## The volume per atom across crystals of space group P4/mmm that contain oxygen and a match to the target

I went looking among 12 crystals of space group P4/mmm that contain oxygen for one with a volume per atom of 11.895 Å³ (tolerance 0.100 Å³), running MACE with MACE-MPA-0 on one candidate after another.

I already had the mean atomic mass for all of them:

```
candidate	mean atomic mass (u)
La2ZnSiO6	46.7
Sr2RuPbO6	58.0
CsYTi2O6	41.4
Ba2NbGaO6	53.3
Mg2TiGeO6	26.5
Ba2GePbO6	65.0
Zr2AuPO6	50.6
Sr3Ru2SnO9	48.5
PrTiSO2	50.6
TaSnPb2O6	81.0
Ca2Cr2O5	29.3
BaHfIn2O6	64.1
```

Earlier results for crystals of space group P4/mmm that contain oxygen show that those with a higher mean atomic mass mostly have a larger volume per atom, so I used that to guide my choice.

I started with Sr2RuPbO6, whose volume per atom came out at 14.251 Å³. That was too high. I tried Ca2Cr2O5 next, with a mean atomic mass of 29.3 u, which is lower, and found 12.418 Å³. The result exceeded the target, and a candidate with a lower mean atomic mass was chosen, Mg2TiGeO6 at 26.5 u. This gave 10.841 Å³. The search has come up empty. From what I have computed so far, and from the rule that steered the search, the mean atomic mass of the crystal we are after ought to lie between 26.5 u and 29.3 u. None of the untried candidates has a value there. For Ca2Cr2O5 I found 12.418 Å³, which is the closest result.